The goal is the biaxial strain in the (010) plane that brings the volume per atom of NiPdGe2 (Pmn2_1) to 14.96 Å³, within 0.01 Å³. We calculate with PBE in Quantum ESPRESSO. A run is possible at -2.4, -1.6, -0.8 and 0 %, and at no setting in between or beyond.

We start at 0 % and obtain 15.22 Å³.

So far the result is too high. Because stretching a crystal usually gives it more volume, the next run uses -0.8 % and obtains 15.12 Å³.

A straight line through the two latest runs hits the target at roughly -2.08 %. At -2.4 %, the nearest available setting, the result is 14.97 Å³.

This value falls within the tolerance of the target, so the search ends here after three runs.